**Screening point defects in crystals that contain sulfur for a target change in volume per atom**

We search 10 point defects in crystals that contain sulfur for a crystal with a change in volume per atom of 1.0 %, accepting deviations up to 0.1 %. Each candidate is calculated separately with PET-OMat-S+D3(BJ) in UPET 0.3.1. Earlier calculations provide the distance to the site's neighbours for every candidate, and these values are collected in the table below.

<table>
<tr><th>candidate</th><th>crystal structure</th><th>defect</th><th>mean distance to neighbours (Å)</th></tr>
<tr><td>Zn2SeS</td><td>P-4m2</td><td>Sb-doped, cell of 32 atoms</td><td>2.5392</td></tr>
<tr><td>ZnHgSeS</td><td>Pmm2</td><td>I-doped, cell of 32 atoms</td><td>2.8976</td></tr>
<tr><td>Hf5Se4S6</td><td>P3m1</td><td>Y-doped, cell of 45 atoms</td><td>2.6857</td></tr>
<tr><td>W2Mo2Se3S5</td><td>P3m1</td><td>Nb-doped, cell of 36 atoms</td><td>2.4573</td></tr>
<tr><td>Hf2Se3S</td><td>P3m1</td><td>Bi-doped, cell of 24 atoms</td><td>2.9799</td></tr>
<tr><td>ZrHf2Se3S3</td><td>P3m1</td><td>Y-doped, cell of 36 atoms</td><td>2.7229</td></tr>
<tr><td>Mo4Se3S5</td><td>P3m1</td><td>W-doped, cell of 36 atoms</td><td>2.4624</td></tr>
<tr><td>ZrSn2Se5S</td><td>P3m1</td><td>Al-doped, cell of 36 atoms</td><td>2.5941</td></tr>
<tr><td>W3MoSe6S2</td><td>P3m1</td><td>I-doped, cell of 36 atoms</td><td>2.7550</td></tr>
<tr><td>WMoS4</td><td>P-6m2</td><td>Fe-doped, +2% biaxial strain in the (0001) plane, cell of 24 atoms</td><td>2.3178</td></tr>
</table>

Since earlier results for point defects in crystals that contain sulfur show a larger change in volume per atom mostly accompanying a larger distance to the site's neighbours, this relation serves as a guide in the search.

The calculation for I-doped ZnHgSeS, the first candidate, yields 2.0 %. This is too high, so the next candidate should have a smaller distance to the site's neighbours. We choose I-doped W3MoSe6S2, whose distance to the site's neighbours is 2.7550 Å, and obtain 2.0 %. The result is above the target, so we continue with Al-doped ZrSn2Se5S, a candidate with a smaller distance to the site's neighbours (2.5941 Å), and obtain -1.6 %. The straight line through the last two results hits the target near 2.7103 Å in distance to the site's neighbours. Of the crystals left, Y-doped ZrHf2Se3S3 is nearest, with 2.7229 Å. It comes out at 1.1 %. This lies within the tolerance around the target of 1.0 %, so this crystal is the one sought, found after four runs.